This section looks for the pressure that gives LaB6 (Pm-3m) a lattice parameter a of 4.1157 Å, within 0.0030 Å. All runs use r2SCAN+D3(BJ) in GPAW. Calculations are available only at 0, 2.5, 5, 7.5 and 10 GPa.

A first calculation at 0 GPa yields 4.1353 Å. A result that is too high calls for a change of setting. The change is chosen because pressure usually shortens the lattice parameters. 2.5 GPa is taken next. It yields 4.1170 Å. The target of 4.1157 Å is reached within the tolerance. The search ends after two runs.